Our target is a volume per atom of 13.026 Å³ for NiCu7Ag2Pt2 (Pmm2), within 0.020 Å³, and the setting to vary is the biaxial strain in the (001) plane. Each run is an EAM calculation in LAMMPS. Any answer has to come from a short list, since runs are available at -1, 0, +1 and +2 % and nowhere in between.

A first calculation at 0 % comes out at 12.895 Å³.
Because stretching a crystal usually gives it more volume, a value that is too low points towards +2 %. Running that setting yields 13.053 Å³.
Since the results at 0 % and +2 % bracket the target, we try +1 %, which sits between them, and obtain 12.978 Å³.
The target of 13.026 Å³ falls in the gap between two neighbouring settings, +1 % and +2 %, and neither result is within the tolerance. The search therefore stops with +2 % as the closest, at 13.053 Å³. Drawing a straight line between the two results suggests the target would be met at about +1.6 %.